At which biaxial strain in the (001) plane does the strain normal to the plane of HfV2 (cubic Laves) reach −1.834 %, within 0.300 %? PBEsol calculations in Quantum ESPRESSO are used to find out. Runs are available only at -2, -1, +1 and +2 %.

We begin at −2 % and obtain 3.752 %.

The result so far is too high. Since a crystal that is stretched in a plane usually gets thinner across it, the next run uses −1 %, which gives 2.015 %.

A linear estimate from the last two runs puts the target near +1.2 %. The closest setting available is +1 %, and it yields −1.758 %.

The result matches the target of −1.834 % within the tolerance, so the search stops after three runs.